We look for the biaxial strain in the (0001) plane that brings the volume per atom of LaGaO3 (R-3c) to 11.831 Å³, allowing a deviation of 0.020 Å³. The runs are PBEsol calculations carried out in VASP 6.6.1. Here the available settings are -1.5, -0.75, 0, +0.75 and +1.5 %, and results exist for no others.

We begin at -1.5 % and obtain 11.476 Å³. We know that stretching a crystal usually gives it more volume. With the value so far too low, this tells us to continue with 0 %, and that run yields 11.702 Å³. Drawing a straight line through the last two results, we expect the target near +0.86 %. We therefore run at +0.75 %, the closest available setting, and obtain 11.819 Å³. This is within the tolerance, so the search ends here after three runs.

Taken together, the runs described so far are these, listed in the order in which they were performed:

```
strain (%),volume per atom (Å³)
-1.5,11.476
0,11.702
0.75,11.819
```